The question is which of 9 crystals of space group Cm has a minimum direct gap of 1.379 eV, within 0.070 eV. I calculated the minimum direct gap for one candidate at a time, with WC in SIESTA. Before these calculations, the structures were relaxed with r2SCAN.

This table lists the known mean atomic mass of every candidate.

```
candidate,mean atomic mass (u)
AlGa2InAs4,72.62
AlGaIn2P4,56.28
WSnO5,54.65
HfIn4Si2GeO14,45.03
SiGe,50.36
Al3GaIn2As3P3,58.17
Mg2Cd6Se5S3,75.88
Ga3AlN4,36.52
Ge2TeSe,87.96
```

I went by a trend seen in earlier results for crystals of space group Cm. Those with a higher mean atomic mass mostly have a smaller minimum direct gap.

I started with HfIn4Si2GeO14, which gives 2.341 eV. The result is above the target. I moved to a crystal with a higher mean atomic mass, Al3GaIn2As3P3 with 58.17 u. It comes out at 1.364 eV. This is the one. The search among the crystals stops here.